# Matching a chosen band gap among crystals of space group Cm that contain sulfur: a worked exercise

The task is to find, among 11 crystals of space group Cm that contain sulfur, a crystal with a band gap of 0.315 eV, within 0.070 eV. The band gap is computed for one candidate after another, using PBE+D3(BJ) in SIESTA.

Each candidate's mean atomic mass is given below. These values are known before the search begins.

```
candidate	mean atomic mass (u)
Mg6Te3Se2S	59.9
GaIn2Se2S	81.6
Al3In3Se4S2	67.1
Ga2In4Se5S	85.5
Si2SeS3	38.6
Sn5Se7S3	82.8
Sn3Se2S4	71.4
AlGaInSe2S	66.9
In4Se3S	91.0
GeSnSe3S	76.7
Si2Se3S	54.2
```

Earlier results for crystals of space group Cm that contain sulfur show a trend. Those with a higher mean atomic mass mostly have a smaller band gap. We use this to guide the choice.

First we take Si2Se3S. Its band gap is 1.832 eV.

We are above the target. We therefore move to a higher mean atomic mass. The candidate Ga2In4Se5S has 85.5 u and gives 0.541 eV.

From the last two points, a straight line predicts a mean atomic mass of roughly 91.0 u. The nearest remaining crystal is In4Se3S, with 91.0 u. It yields 0.331 eV.

This is within the tolerance. So this crystal is the one we were looking for.